## Finding a suitable minimum direct gap among crystals that contain oxygen

The aim is to find, among 11 crystals that contain oxygen, a crystal with a minimum direct gap of 2.9 eV, allowing 0.2 eV. Calculations with PBEsol in GPAW are done for one candidate after another. The crystal structures entering these calculations had been relaxed with HSE06 in a prior step.

The known mean atomic mass of each candidate is shown below.

```
candidate     structure  mean atomic mass (u)
VAuO3               R-3                 59.18
ZrGe2O6           P-31m                 36.94
Li2O       antifluorite                  9.96
TaGaO4             P2/c                 52.44
GaWBiO6            P312                 62.06
GaBiSO6            P312                 45.20
SiGeO4            F-43m                 27.45
SiO2              I-42d                 20.03
BiFeO3              R3c                 62.56
GaBiTeO6           P312                 55.81
HfGeN2O              Cc                 59.03
```

Earlier results give a useful pointer here: among crystals that contain oxygen, those with a higher mean atomic mass tend, in most cases, to have a smaller minimum direct gap. We begin with VAuO3, for which the calculation gives 0.4 eV. This is too low, so a crystal with a lower mean atomic mass is chosen next: ZrGe2O6, with a mean atomic mass of 36.94 u. It gives 3.5 eV. Fitting a straight line to the last two results places the target at a mean atomic mass of about 41.24 u. Among those left, GaBiSO6 with 45.20 u comes closest, and the calculation returns 2.4 eV. After three runs, the search closes without finding the crystal it was looking for. Judging from the results and the guiding rule, that crystal should have a mean atomic mass somewhere between 36.94 u and 45.20 u, yet no remaining candidate lies in this interval. The nearest value obtained was 2.4 eV, for GaBiSO6.